The search varies the pressure until the mean nearest-neighbour distance of SiGe (P3m1) matches 2.384 Å within 0.001 Å, using LAK in VASP. Runs are possible at 0, 1, 2 and 3 GPa only.

The first run, at 0 GPa, gives 2.410 Å.

The value so far is too high. Since pressure usually brings the atoms closer together, the search moves to 1 GPa, which gives 2.401 Å.

The last two runs, joined by a straight line, point to about 2.9 GPa. The search takes 3 GPa, the nearest available, and obtains 2.384 Å.

This result is close enough to 2.384 Å, and the search ends after three runs.

The runs above are summarized in the next table, in the order in which they took place.

| pressure (GPa) | mean nearest-neighbour distance (Å) |
|---|---|
| 0 | 2.410 |
| 1 | 2.401 |
| 3 | 2.384 |